## Which crystal to pick among crystals of space group C2/c for a target band gap

The goal here is to find, among 11 crystals of space group C2/c, one with a band gap of 2.266 eV, within 0.090 eV. Candidates were calculated one after another with PBE in CP2K 2026.2.

Below are the candidates with their mean atomic mass, a property known in advance.

| candidate | mean atomic mass (u) |
|---|---|
| Sc3InN4 | 38 |
| VAg3O4 | 55 |
| GaAuS3 | 73 |
| BaNaCuO2 | 51 |
| Li2PbO3 | 45 |
| Ru2O3 | 50 |
| NaLiSi2 | 22 |
| NaLiC2 | 13 |
| Ag3PO4 | 52 |
| Mg2ZnO3 | 27 |
| Li2WO3 | 41 |

Earlier results for crystals of space group C2/c show that those with a higher mean atomic mass mostly have a smaller band gap. This guides the choice of the next candidate.

A first calculation for Li2WO3 yields a band gap of 0.000 eV.

Since the value is too low, the next candidate should have a lower mean atomic mass. That is NaLiC2, at 13 u, and it yields 3.539 eV.

A straight line through the last two results puts the target at a mean atomic mass of about 23 u. Of the crystals left, NaLiSi2 comes nearest (22 u), and it gives 0.546 eV.

No match found. The guiding rule and the data gathered point to a mean atomic mass from 13 u to 22 u, and none of the remaining candidates has one in that interval. Closest so far: NaLiC2, with 3.539 eV.